**Pressure as a control on the maximum zone-centre phonon frequency without LO shift of Al3InN4 (P3m1)**

Our target is a maximum zone-centre phonon frequency without LO shift of 833.11 cm⁻¹ for Al3InN4 (P3m1), within 3.00 cm⁻¹. We vary the pressure and calculate each setting with PBEsol in VASP 6.6.1. We treat the settings as a discrete list: 0, 5, 10 and 15 GPa. A run at any value outside this list is not possible.

The first run, at 0 GPa, gives 807.02 cm⁻¹. Our first choice is the setting at one end of the range, and the result is too low. Only one side is left to search. We continue with 10 GPa, which gives 854.43 cm⁻¹. We fit a straight line to the last two runs and read off about 5.5 GPa. The run at 5 GPa, nearest to that, gives 831.58 cm⁻¹. This result meets the target within the tolerance, and the search ends.